Candidates: 10 crystals of three elements. Wanted: a band gap of 1.765 eV, tolerance 0.100 eV. The band gap is computed candidate by candidate with SCAN in VASP. Geometry relaxation was done separately, using PBEsol.

Known mean atomic mass of each candidate:

```
candidate  structure  mean atomic mass (u)
Zr4TiN5         R-3m                  48.3
Si3GeSn2        Imm2                  65.7
SnSiO4        P2_1/c                  35.1
AlGa3Sb4          Cc                  90.4
EuRh2As2      I4/mmm                 101.5
CeRu2Si2      I4/mmm                  79.7
Sc5InN6         C2/m                  35.3
Ta2MoSi6        C222                  69.6
ScIn3O6          R32                  48.5
ScTaO4          C2/c                  48.3
```

Among crystals of three elements, a higher mean atomic mass mostly goes with a smaller band gap. This is known from earlier results. The search uses it to pick candidates. Starting candidate: Ta2MoSi6, with 0.000 eV. The result is below the target. Sc5InN6 has a lower mean atomic mass (35.3 u) and is tried next. It gives 1.106 eV. That is too low. Next comes a crystal with a lower mean atomic mass: SnSiO4, at 35.1 u. It gives 2.726 eV. No crystal found. Expected mean atomic mass: between 35.1 u and 35.3 u, going by the results and the rule used to guide the search. No candidate left to try lies in that interval. Best result was Sc5InN6, with 1.106 eV.